## Tuning the lattice parameter a of RbCl (rock salt) through the share of Cl replaced by F

The task is to determine the share of Cl replaced by F that brings the lattice parameter a of RbCl (rock salt) to 5.776 Å ± 0.070 Å, by calculations with PET-OMAD-S in UPET. Results can be obtained at 0, 25, 50, 75 and 100 %, but not at intermediate settings.

The search begins at 100 %, which gives 5.612 Å.

A value too low at the extreme setting leaves settings on one side only. Of these, 75 % comes next. Its result is 5.957 Å.

No setting meets the tolerance. The target of 5.776 Å lies between the results for 75 % and 100 %, which are neighbouring settings, but neither result is close enough. The closer is 100 %, with 5.612 Å. A straight line between the two results reaches the target at about 88 %.